The question here is at which pressure the density of Ta5NbRu6 (C2/m) reaches 14.440 g/cm³, within 0.020 g/cm³. I answered it with PET-OMAD-S calculations in UPET. The set of possible settings is 0, 2, 4 and 6 GPa, and no others can be run.

The search begins at 0 GPa. Here the result is 14.331 g/cm³. So far the result is too low. Since pressure raises the density, the next setting should be 4 GPa. The run with 4 GPa gives 14.556 g/cm³.

I drew a straight line through the last two results. It meets the target at about 1.9 GPa. The nearest setting is 2 GPa, which gives 14.445 g/cm³. This value is close enough to 14.440 g/cm³. No further runs are needed.